In search of the right pressure: the volume per atom of WTeS (R3m)

The aim here is to find the pressure at which WTeS (R3m) attains a volume per atom of 20.092 Å³, to within 0.060 Å³. The answer comes from calculations with PBE+D3(BJ), run in VASP. Within this study, a crystal can be computed at 0, 1, 2 and 4 GPa only.

Starting at 0 GPa gives a value of 20.563 Å³. It is well established that pressure lowers the volume per atom. As the current result was too high, the setting 1 GPa was the sensible next choice, and it returned 20.210 Å³. The last step went the right way but not far enough, so the next run is at 2 GPa, further on. It gives 19.913 Å³. The search ended without a match. The target of 20.092 Å³ falls between the results for the adjacent settings 1 GPa and 2 GPa, but both miss it by more than the tolerance allows. The nearest result came from 1 GPa, with 20.210 Å³. Interpolating linearly between the two suggests the target would be reached at about 1.4 GPa.